## Finding the thickness of a film with (110) faces that gives ZnSe (zinc blende) a chosen electron affinity

PBE calculations in VASP are used to find the thickness of a film with (110) faces at which the electron affinity of ZnSe (zinc blende) equals 4.199 eV to within 0.020 eV. Runs are available at 6.1, 10.1, 14.2 and 18.3 Å and at no other settings.

Starting at 6.1 Å, we get a result of 3.796 eV. With the starting setting at the edge of what is available and its result below the target, the search can only proceed in one direction. It moves to 10.1 Å, where the calculation returns 3.970 eV.

The last step went the right way but not far enough, so the next run is at 14.2 Å, further on. It gives 4.103 eV. Since the last step helped but did not go far enough, we move on in the same direction to 18.3 Å. The result is 4.191 eV. With this result inside the tolerance, we stop after four runs.

For reference, the runs are listed below in the order in which they were made.

```
thickness (Å),electron affinity (eV)
6.1,3.796
10.1,3.970
14.2,4.103
18.3,4.191
```